Finding the thickness of a hydrogen-capped film with (10-10) faces that gives SiGe (wurtzite) a chosen electron affinity

Our goal is an electron affinity of 3.56 eV for SiGe (wurtzite), within 0.01 eV, and the setting we can change is the thickness of a hydrogen-capped film with (10-10) faces. We find it by running PBEsol calculations in VASP 6.6.1. Before we look for an answer, keep in mind that calculations can only be run at a fixed set of settings, namely 6.8, 10.1, 13.5 and 16.9 Å.

The search starts at 10.1 Å, where the result is 3.64 eV.

The result is higher than we want, but one run cannot tell us the direction to take. We therefore make a second run at 6.8 Å, which gives 3.56 eV.

This is close enough to the target of 3.56 eV, so the search ends after two runs.